This entry records a search for the strain along [1-100] under uniaxial stress at which LaScAlBiO6 (R3) attains a mean nearest-neighbour distance of 2.0146 Å to within 0.0010 Å, using PET-OMAD-S in UPET. For this question the available runs cover -3.6, -2.4, -1.2 and 0 % only.

A first calculation at 0 % returns 2.0344 Å. Given that stretching a crystal usually moves its atoms apart, a result that is too high calls for a move toward -1.2 %. The run there gives 2.0272 Å. By a linear estimate from the last two runs, the target should lie near -3.3 %. Using the closest available setting, -3.6 %, gives 2.0146 Å. This meets the target of 2.0146 Å within the tolerance, and the search is complete.